## Finding the share of Te replaced by Se at which GaTe (single layer) reaches a target lattice parameter b

Using UPET 0.3.1 with PET-OMat-S, we search for the share of Te replaced by Se that gives GaTe (single layer) a lattice parameter b of 24.1040 Å, accepting any result within 0.0700 Å of this value. Within the present set of calculations, the setting can take only the values 0, 33.3, 66.7, 83.3 and 100 %, and values in between are not accessible.

At 66.7 %, the starting point of the search, the result is 23.1709 Å.

Because the value is too low and the direction of the change is not yet known, a second calculation is carried out at 33.3 %, giving 23.6008 Å.

Moving on in the same direction, as the last step did not go far enough, we calculate at 0 % and obtain 24.0689 Å.

The result therefore agrees with the target of 24.1040 Å within the tolerance, and no further runs are needed.